Maximum zone-centre phonon frequency without LO shift of crystals of space group P3m1: screening for a target value

One candidate at a time, optB88-vdW calculations in CP2K are used to find which of 12 crystals of space group P3m1 reaches a maximum zone-centre phonon frequency without LO shift of 627.7 cm⁻¹, to within 20.0 cm⁻¹. Values of bulk modulus for the candidates are known from earlier calculations and are given in the following table.

```
candidate   bulk modulus (GPa)
NbWSe2S2                    53
TaVMo                      208
ZrHfCN                     242
Pt4Se5S3                    47
ZrSeS                       37
AlGaBi2                     37
AlInBiAs                    42
Zn3HgSeS3                   61
YAlInN3                    174
Al2PN                      110
BaZrS3                      63
GaIn2Sb2As                  41
```

Earlier results for crystals of space group P3m1 show that those with a higher bulk modulus mostly have a higher maximum zone-centre phonon frequency without LO shift. This trend, which holds for crystals of space group P3m1, was used to guide the choice.

First run, NbWSe2S2: maximum zone-centre phonon frequency without LO shift 389.7 cm⁻¹.

This is too low, so a crystal with a higher bulk modulus is taken next: YAlInN3, with 174 GPa. It gives 608.5 cm⁻¹.

This result meets the target of 627.7 cm⁻¹, so the crystal sought has been found, after two runs.